**Which biaxial strain in the plane normal to [001] gives NaI (rock salt) the desired pressure**

The goal is a pressure of 0.63 GPa for NaI (rock salt), within 0.07 GPa. We vary the biaxial strain in the plane normal to [001] and calculate with PBEsol in the unnamed code. Calculations are available only at -3, -2.5, -2, -1.5, -1, -0.5, +1.5, +2 and +2.5 %.

Run one uses −1 % and gives 0.29 GPa. The current result is too low. It is known that stretching a crystal lowers the pressure in it. The search therefore moves to −1.5 %, which gives 0.46 GPa. A straight line through the last two points meets the target near −2.00 %. We take −2 %, the nearest setting, which gives 0.63 GPa. This is within the tolerance of the target, so the search stops.

The table below lists all runs in the order in which they were made.

| strain (%) | pressure (GPa) |
|---|---|
| −1 | 0.29 |
| −1.5 | 0.46 |
| −2 | 0.63 |